Question: at which strain along [0001] under uniaxial stress does the mean nearest-neighbour distance of VMnC2 (P-6m2) reach 2.0282 Å, within 0.0006 Å? Calculations with MACE-MPA-0 in MACE 0.3.16 answer it. The set of possible settings is fixed. It consists of -3, -2, -1 and 0 %.

A first calculation at 0 % yields 2.0361 Å. Because stretching a crystal usually moves its atoms apart and the current value is too high, the next setting to try is −2 %. This yields 2.0284 Å. The result is close enough to the target 2.0282 Å. No further run is needed.